Calculations with VASP 6.6.1 at the r2SCAN level were used to find the pressure for which the lattice parameter a of W5Mo2N7 (P-6m2) lies within 0.001 Å of 2.862 Å. Only a fixed set of settings could be run, namely 0, 2, 4 and 6 GPa.

My first calculation was made at 2 GPa and gave 2.856 Å. It is known that pressure usually shortens the lattice parameters. Because the current value was too low, this pointed to 0 GPa as the next setting, and the run there gave 2.862 Å. With this value inside the tolerance, I ended the search, having made two runs.